### Selecting one of the crystals that contain indium by its minimum direct gap

I want to find which of the 8 crystals that contain indium reaches a minimum direct gap of 3.76 eV, within 0.10 eV. To answer this I calculate one candidate at a time with HSE03 in the unnamed plane-wave code. Before these calculations, all structures had been relaxed with PBEsol. The mean atomic mass is already known for every candidate and is listed below.

```
candidate,structure,mean atomic mass (u)
ScInN2,P4/mmm,46.9
Al4GaIn7N12,P3m1,47.9
AlIn2As3,P3m1,80.2
AlIn5AsP5,P3m1,69.2
Sc4InN5,I4/m,36.5
AlGaIn2O6,R3,42.2
In2AsP,R3m,83.9
Sc2InF9,Cmmm,31.3
```

Earlier results for crystals that contain indium show that those with a higher mean atomic mass mostly have a smaller minimum direct gap. This relation guides the choice among the candidates.

1. The first candidate is AlIn2As3, with a minimum direct gap of 0.89 eV.
2. The value lies below the target, which points to a lower mean atomic mass. The next candidate is ScInN2, with 46.9 u, and it yields 1.93 eV.
3. That is too low, so the next candidate should have a lower mean atomic mass. I chose Sc2InF9, whose mean atomic mass is 31.3 u. It gives 7.98 eV.
4. A straight line through the last two points gives a target mean atomic mass of roughly 42.2 u. Among those left, AlGaIn2O6 is closest at 42.2 u, and its result is 3.76 eV.

The result meets the target value 3.76 eV, so this is the crystal I was looking for.